Selecting among crystals that contain oxygen by effective hole mass

There are 11 crystals that contain oxygen to choose from. We look for one with an effective hole mass of 2.012 mₑ, within 0.060 mₑ, calculating one candidate at a time with vdW-DF2 in SIESTA. The calculations start from structures relaxed with another method, r2SCAN.

The minimum direct gap of each candidate has been calculated before. The table that follows reports these results.

```json
[
  {"candidate": "Mg3Zn4CdO8", "structure": "Pm", "minimum direct gap (eV)": 1.7},
  {"candidate": "NaLiNb2O6", "structure": "R3", "minimum direct gap (eV)": 3.3},
  {"candidate": "Sc2TaBiO8", "structure": "I-4", "minimum direct gap (eV)": 1.8},
  {"candidate": "LuNbO4", "structure": "P-4m2", "minimum direct gap (eV)": 2.0},
  {"candidate": "Lu2TaNbO8", "structure": "P2", "minimum direct gap (eV)": 3.6},
  {"candidate": "LaNbO4", "structure": "P-4m2", "minimum direct gap (eV)": 2.1},
  {"candidate": "Sc2TaNbO8", "structure": "I-4", "minimum direct gap (eV)": 3.6},
  {"candidate": "HfGeO4", "structure": "Cmmm", "minimum direct gap (eV)": 1.5},
  {"candidate": "K2NbSbO6", "structure": "Amm2", "minimum direct gap (eV)": 1.5},
  {"candidate": "Ba3ZrSn2O9", "structure": "P4/mmm", "minimum direct gap (eV)": 1.7},
  {"candidate": "TiRuO3", "structure": "R3c", "minimum direct gap (eV)": 0.5}
]
```

Earlier work on crystals that contain oxygen shows a common tendency. Those with the larger minimum direct gap mostly also have the larger effective hole mass. The next candidate is chosen with this in mind. For Ba3ZrSn2O9, the first candidate, the calculation yields 1.443 mₑ. Too low a result points to a crystal with a larger minimum direct gap. The choice is LuNbO4, with 2.0 eV. It yields 1.459 mₑ. The value lies below the target. A larger minimum direct gap is called for, and LaNbO4, at 2.1 eV, gives 7.888 mₑ. The rule that guided the search, together with the results obtained, points to a minimum direct gap between 2.0 eV and 2.1 eV. No candidate that remains untried has a minimum direct gap in this range. The search therefore ends here without a result. Of the crystals computed, LuNbO4 came closest, with 1.459 mₑ.